Using rev-vdW-DF2 in VASP, I search for the strain along [100] under uniaxial stress at which the band gap of WMo3O12 (Pm) equals 1.79 eV, within 0.05 eV. For this question, I am limited to -2.4, -1.2, 0, +1.2 and +2.4 %.

I start with a run at 0 % and obtain 1.34 eV.

The value so far is too low, but I do not yet know which way to go. A second run at +2.4 % gives 1.80 eV.

This is within the tolerance, so the search ends here.